# Finding the pressure that gives AlAs (zinc blende) a chosen minimum direct gap

The pressure is adjusted until the minimum direct gap of AlAs (zinc blende) lies within 0.020 eV of 3.403 eV. Each run uses B3PW91 as implemented in PySCF 2.15.1. Each crystal structure had first been relaxed using PBEsol. The available runs cover the settings 0, 1, 2 and 3 GPa. No other setting can be run.

The search begins at 0 GPa, which gives 3.289 eV. The first run was made at an extreme setting. Its result was too low. This left only the settings on one side as candidates. The next choice was 2 GPa, which gave 3.524 eV. A linear estimate puts the target at roughly 1.0 GPa. The nearest setting, 1 GPa, gives 3.409 eV. This value is within the tolerance. The search ends after three runs.